## Finding the strain along [010] under uniaxial stress that gives V2Mn2O7 (C2/m) a wanted volume per atom

For V2Mn2O7 (C2/m) I look for the strain along [010] under uniaxial stress that brings the volume per atom to 12.59 Å³ within 0.01 Å³. The runs are PBE calculations done in VASP. The available settings are limited to -2.4, -1.2, 0, +1.2 and +2.4 %. No other settings can be run.

I start at 0 % and obtain 12.63 Å³. So far the result is too high. It is known that stretching a crystal usually gives it more volume. This points me to −1.2 %, and that run gives 12.59 Å³. The result falls inside the tolerance, and I stop the search at this point.